I tried to determine the share of S replaced by Se at which SiS2 (single layer) reaches an ionisation energy of 6.003 eV, allowing a deviation of 0.030 eV. All runs were done with PBE in the unnamed plane-wave code. I could only run the calculations at 0, 50, 75 and 100 %.

The first calculation was at 0 %, and the result was 6.611 eV.

The starting setting was already at the limit of the range, and the value was too high, so only one direction was left to search. The run with 50 % gave 6.198 eV.

A straight line through the last two runs reaches the target at about 74 %. The nearest setting I could use was 75 %, and it gave 6.014 eV.

The result is within the tolerance, which ended the search after three runs.